### Target minimum direct gap among crystals of three elements

The aim is to find a crystal among 11 crystals of three elements whose minimum direct gap is 1.0 eV, accurate to 0.2 eV. Candidates are run one at a time with PBE+D3+SOC in GPAW 26.7.0. The geometries used here come from an earlier relaxation with PBEsol.

The following table lists the candidates together with their mean atomic mass, known beforehand.

```
candidate            mean atomic mass (u)
LaOF (P4/nmm)                        58.0
LaOF (R-3m)                          58.0
Zn2SeS (P3m1)                        60.4
LaOF (half-Heusler)                  58.0
GaAlAs2 (P3m1)                       61.6
GaAlN2 (P3m1)                        31.2
Cd2SeS (P3m1)                        84.0
GaAlP2 (P3m1)                        39.7
Ga4As3P (Cm)                         66.8
SrBrF (P4/nmm)                       62.2
Ga2AsP (P-4m2)                       61.3
```

Previous results for crystals of three elements point to a trend: a higher mean atomic mass mostly comes with a smaller minimum direct gap. The search follows this trend.

1. A first calculation, for Zn2SeS, yields a minimum direct gap of 1.4 eV.
2. Too high, then, so we look for a higher mean atomic mass and pick GaAlAs2 (61.6 u). The result is 0.7 eV.
3. The result is too low. Choosing a lower mean atomic mass, we take Ga2AsP, whose mean atomic mass is 61.3 u, and get 1.1 eV.

The result meets the target of 1.0 eV, so this is the crystal we wanted.